# Searching films that contain niobium for a chosen work function

Our goal is a work function of 3.451 eV, within 0.040 eV, among 12 films that contain niobium. We compute the work function of one candidate after another with PBE in GPAW. The table lists the mean nearest-neighbour distance of every candidate, taken from earlier calculations.

| candidate | crystal structure | film | mean nearest-neighbour distance (Å) |
|---|---|---|---|
| NaNbS2(10-10) | P6_3/mmc | 14.8 Å | 2.5550 |
| NbVC(11-20) | P3m1 | 7.6 Å | 2.0306 |
| TiNbAlC(11-20) | P-6m2 | 6.2 Å | 2.2325 |
| NbW(001) | P2_1/m | 5.3 Å | 2.5540 |
| Nb3Mo2C5(001) | – | 11 Å, Mo at the surface | 2.1622 |
| Nb2BP(11-20) | P6_3/mmc | 5.0 Å | 2.2815 |
| NbPS(001) | Immm | 18.0 Å | 2.4678 |
| TiNbC(11-20) | P3m1 | 4.6 Å | 2.0488 |
| NbVAsP(100) | Imm2 | 8.3 Å | 2.4390 |
| TaNbWC3(010) | Imm2 | 4.4 Å | 2.1343 |
| NbSi2(0001) | – | 13 Å, Nb at the surface | 2.5842 |
| Nb4N5(001) | I4/m | 8.6 Å | 2.0625 |

The choice follows a trend seen in earlier results for films that contain niobium. Those with a larger mean nearest-neighbour distance mostly have a larger work function. For TaNbWC3(010), our first candidate, the work function is 3.666 eV. Since the value lies above the target, we move to a smaller mean nearest-neighbour distance and take TiNbC(11-20), at 2.0488 Å. It yields 3.465 eV. With this crystal the search is complete after two runs, since it is the one we are looking for.